The question is this. At what strain along [001] under uniaxial stress does the mean nearest-neighbour distance of MgZn2Se3 (Imm2) reach 2.5038 Å, within 0.0006 Å? We answer it with PET-OMat-S calculations in UPET. Calculations can be run at 0, +1.5, +3 and +4.5 %, and at no other setting.

To begin, we take 0 %. This yields 2.5000 Å. The result so far is too low. Physics gives a guide here: stretching a crystal usually moves its atoms apart. Following it, we choose +3 % and obtain 2.5073 Å. From the last two runs, a linear estimate gives roughly +1.6 %. The closest setting we can use is +1.5 %. There the value is 2.5037 Å. This is within the tolerance, so the search ends.